## Finding the pressure at which TiO2 (I4_1/amd) reaches a target band gap

The task is to tune the pressure for TiO2 (I4_1/amd) until its band gap is 2.01 eV, give or take 0.01 eV. Each run is a PBE calculation in FLEUR. Only 0, 4, 8 and 12 GPa can be used as settings.

The search begins at 0 GPa, where the value is 2.11 eV.

The first run used the setting at one end of the range, and its value came out too high. Only settings on one side remain, so 4 GPa is next. It gives 2.09 eV.

The direction is right, so we keep going. At 12 GPa, the result is 2.01 eV.

That is close enough to 2.01 eV. We stop here.